The task: find the pressure at which ZrHfO4 (P4/mmm) has a lattice parameter a of 3.5227 Å, give or take 0.0030 Å. Each trial is a PBEsol calculation run in VASP. The available settings are limited to 0, 5, 10 and 15 GPa.

Our first try is at 0 GPa, and it comes out at 3.5661 Å. With the result too high, we use a piece of physics: pressure usually shortens the lattice parameters. That puts the next setting at 5 GPa, and the calculation gives 3.5445 Å. A straight line through the last two runs reaches the target at about 10.0 GPa. The nearest available setting is 10 GPa, and it gives 3.5245 Å. This is within the tolerance, so the search ends here.

The runs described above are summarised below, from first to last.

```
pressure (GPa)	a (Å)
0	3.5661
5	3.5445
10	3.5245
```